In this example we search among 10 point defects in crystals that contain oxygen. The goal is a maximum gap near the Fermi level of 3.6 eV, within 0.2 eV. We run r2SCAN calculations in GPAW, one candidate after another. The next table shows one known value per candidate. It is the change in volume per atom, taken from earlier calculations.

\begin{tabular}{lrrr}
\hline
candidate & crystal structure & defect & change in volume (\%) \\
\hline
SiO2 & rutile & 25\% H & 12.60 \\
MgO & rock salt & 12.5\% F & 6.36 \\
Ta2O5 & C2/c & 10\% N & 1.65 \\
Al2SiO5 & Pnma & Ge-doped, cell of 32 atoms & 1.42 \\
SrCu2O2 & I4\_1/amd & 25\% N & 1.16 \\
GeSnO4 & Cmmm & 25\% Ta & 3.45 \\
Cs2Al2As2O7 & Imm2 & Cl-doped, cell of 26 atoms & 5.74 \\
ZnO & wurtzite & 25\% N & -0.67 \\
Rb2Sn2O3 & R-3m & 25\% Bi & -1.19 \\
Rh2O3 & R-3c & 16.7\% N & -0.81 \\
\hline
\end{tabular}

Earlier results for point defects in crystals that contain oxygen show a trend. Those with a larger change in volume per atom mostly have a larger maximum gap near the Fermi level. We use this to guide our choice.

Our first choice is Rh2O3 with 16.7% N. For it we obtain 0.6 eV.

This result is too low. So we pick a crystal with a larger change in volume per atom. We choose MgO with 12.5% F, whose change in volume per atom is 6.36 %. It gives 4.7 eV.

A straight line through the last two results puts the target at a change in volume per atom of about 4.44 %. Of the remaining candidates, GeSnO4 with 25% Ta comes nearest (3.45 %), and it gives 2.0 eV.

By a straight line through the last two points, the target lies near 5.17 % in change in volume per atom. Cl-doped Cs2Al2As2O7 (5.74 %) is nearest and gives 3.7 eV.

This crystal is the one we wanted. The search ends after four runs.